For HfTiO4 (I-4m2), the goal is a volume per atom of 12.20 Å³ within 0.04 Å³, and PBEsol calculations in VASP are used to find the pressure that achieves it. Because the runs could be performed only at 0, 3, 6 and 12 GPa, the search for the wanted value is restricted to these settings.

Starting at 0 GPa, the calculation returns 12.56 Å³. The value so far was too high. Because pressure lowers the volume per atom, the next run used 6 GPa, which gave 12.19 Å³.

The value is therefore acceptable, and the search concludes after two runs in total. Between the calculated points, a value of exactly 12.20 Å³ would correspond to about 5.84 GPa.